### Screening crystals of two elements for a target density

Among 8 crystals of two elements, one with a density of 3.55 g/cm³, within 0.20 g/cm³, is sought. The density is obtained with PBEsol in VASP 6.6.1, one candidate per run.

The mean atomic mass is already known for every candidate and is listed below.

| candidate | structure | mean atomic mass (u) |
|---|---|---|
| Na3Sb | P6_3/mmc | 47.7 |
| SiC7 | P-43m | 14.0 |
| TiFe2 | C2/m | 53.2 |
| PbF2 | Pnma | 81.7 |
| Au2Pb | cubic Laves | 200.4 |
| Cu2Ge | antifluorite | 66.6 |
| YIn2 | P4/nmm | 106.2 |
| GeH4 | Cmcm | 15.3 |

For crystals of two elements, earlier results link a higher mean atomic mass with a higher density in most cases. Candidates are picked on that basis.

1. The first calculation, for Cu2Ge, yields a density of 7.55 g/cm³.
2. The value exceeds the target, so the search moves to a lower mean atomic mass. SiC7, at 14.0 u, gives 3.42 g/cm³.

With this result the target of 3.55 g/cm³ is met, and the search stops after two runs.